At which biaxial strain in the (001) plane does the volume per atom of CsPbI3 (Pnma) come to 49.0 Å³, within 0.1 Å³? We answer this with SevenNet-0 runs in SevenNet 0.13.0. The setup allows runs at -0.75, 0, +0.75 and +1.5 % and at no other settings.

We begin with +0.75 %, which yields 49.9 Å³. So far the value is too high, and stretching a crystal usually gives it more volume. This points to -0.75 % as the next setting. It gives 49.1 Å³. This meets the target of 49.0 Å³, so no further runs are needed.